# Finding the biaxial strain in the (001) plane that gives GaInSbAs (Pmm2) a target mean nearest-neighbour distance

I want the biaxial strain in the (001) plane at which the mean nearest-neighbour distance of GaInSbAs (Pmm2) reaches 2.577 Å, within 0.001 Å. I calculate it with PBEsol in GPAW. I can only run the calculation at -1.5, -0.75, 0, +0.75 and +1.5 %.

The first run, at 0 %, gives 2.583 Å. I need to correct a value that is too high. Given that stretching a crystal usually moves its atoms apart, the setting to try is -1.5 %. It yields 2.569 Å. The last two points, joined by a straight line, put the target near -0.64 %. Closest available: -0.75 %. It gives 2.576 Å. This result is within the tolerance, so no further runs are needed.